## Screening of crystals that contain lanthanum for a specified formation energy

Which of 15 crystals that contain lanthanum comes to a formation energy of -2.642 eV/atom, within 0.100 eV/atom, was determined through successive PBEsol calculations in Quantum ESPRESSO, one candidate per run.

Values of the volume per atom from earlier calculations are available for all candidates and are given in the table.

| candidate | structure | volume per atom (Å³) |
|---|---|---|
| La2Zn3Pd4Ge3 | P6/mmm | 17.93 |
| RbLaSi2O6 | P4/mmm | 10.11 |
| La2Nb2O9 | C2/m | 14.57 |
| LaPd2Pb | P4/mmm | 21.47 |
| LaZn3O4 | P-43m | 14.18 |
| La4TiAs4C | P-6m2 | 31.21 |
| Li3La | Cu3Au type | 26.34 |
| LaTl2 | P6_3/mmc | 28.53 |
| La2Sb | I4/mmm | 31.46 |
| BaSrLa2Cu2B2O10 | P4 | 12.51 |
| LaTiO3 | P3m1 | 12.88 |
| La2O3 | P6/mmm | 22.29 |
| LaAgSO | P4/nmm | 17.99 |
| NaLaZr2O6 | Fm-3m | 13.82 |
| SrLa | CsCl type | 41.96 |

In earlier results for crystals that contain lanthanum, the volume per atom and the formation energy mostly rise together, and this relation guided which candidate came next.

A calculation for La4TiAs4C, the first candidate, yields -0.650 eV/atom. Too high a value calls for a smaller volume per atom, so LaAgSO, with 17.99 Å³, follows and gives -2.060 eV/atom. Drawing a straight line through the last two points suggests a volume per atom of roughly 12.53 Å³, and BaSrLa2Cu2B2O10, at 12.51 Å³, is the closest candidate left. Its value is -2.553 eV/atom. This crystal is therefore the one that was sought, and the search ended there.